**Search for a target formation energy among crystals that contain tantalum**

This section looks for a formation energy of −0.8621 eV/atom, to within 0.0700 eV/atom, among 13 crystals that contain tantalum. The formation energy of each candidate is computed separately with r2SCAN in the unnamed plane-wave code.

Each candidate's mean atomic mass is known beforehand and is given here.

```
candidate   structure  mean atomic mass (u)
TaGaCd2As4       Pmm2                    97
Sc2TaN3O         Immm                    47
TiTaAl4          Amm2                    56
HfTa2C3          Immm                    96
TaAl4W         P4/mmm                    79
TiTaSi2          R-3m                    71
ZrTaCu2         P-6m2                   100
Ta2V           I4/mmm                   138
TaW2        CdI2 type                   183
TaNbVC3          C2/m                    60
TiTaNb2C4        P2/m                    58
TaAl2Ni       Heusler                    73
K2TaNbO6         I4mm                    45
```

The choice is guided by earlier results for crystals that contain tantalum, in which a higher mean atomic mass mostly coincides with a higher formation energy.

A first calculation for TaW2 gives −0.0830 eV/atom.

This is too high, so a crystal with a lower mean atomic mass is next: Ta2V, with a mean atomic mass of 138 u. It gives 0.0264 eV/atom.

Against the rule of thumb, the value for Ta2V departs from the target. The mean atomic mass is therefore only a partial guide, and the search continues. Being above the target, this calls for a lower mean atomic mass. TaGaCd2As4, at 97 u, gives −0.1458 eV/atom.

The value is too high, so we turn to TaNbVC3, whose mean atomic mass is lower at 60 u. Its result is −0.6442 eV/atom.

This lies above the target. With its lower mean atomic mass of 45 u, K2TaNbO6 is calculated next and gives −2.8489 eV/atom.

A linear estimate from the last two results places the target near a mean atomic mass of 59 u. The closest remaining candidate is TiTaNb2C4, at 58 u, with −0.8266 eV/atom.

This crystal meets the target of −0.8621 eV/atom within the tolerance, and the search stops.